Sr2Sb2S3O2 (C2/m): adjusting biaxial strain in the (001) plane to reach a set density

Runs with r2SCAN in the unnamed plane-wave code search for the biaxial strain in the (001) plane that brings the density of Sr2Sb2S3O2 (C2/m) to 4.59 g/cm³, within 0.02 g/cm³. At -2.4, -1.2, 0, +1.2 and +2.4 % a run is possible, and at no other setting.

At +2.4 %, the first result is 4.43 g/cm³. Because stretching a crystal usually lowers its density, a value that is too low calls for a move toward +1.2 %. There the result is 4.51 g/cm³. The last two results, joined by a straight line, point to about 0.0 %. At 0 %, the closest setting, the value is 4.59 g/cm³. Here the search ends, since the result is within the tolerance.